Looking for a target mean nearest-neighbour distance among crystals of space group I4/mmm that contain nitrogen

Which of these 10 crystals of space group I4/mmm that contain nitrogen reaches a mean nearest-neighbour distance of 2.310 Å (within 0.020 Å)? We check one candidate after another with AM05 calculations in SIESTA 5.4.2. The mean atomic mass is already known for every candidate, as listed below.

\begin{tabular}{lr}
\hline
candidate & mean atomic mass (u) \\
\hline
YSc2InN4 & 44 \\
Hf3C2N & 96 \\
YSc4N5 & 34 \\
Zr2Nb2N3 & 59 \\
Li2CN2 & 11 \\
YIn4N5 & 62 \\
Li2GeN2 & 23 \\
YSc2N3 & 37 \\
Li2SiN2 & 14 \\
YAl4N5 & 27 \\
\hline
\end{tabular}

To choose among the candidates, we lean on earlier results for crystals of space group I4/mmm that contain nitrogen. In those, a higher mean atomic mass mostly came with a larger mean nearest-neighbour distance.

The first candidate, Li2SiN2, gives 1.808 Å. The result is below the target, so we move to a higher mean atomic mass and try YIn4N5, at 62 u. It gives 2.307 Å. So this crystal matches within the tolerance, and the search stops here.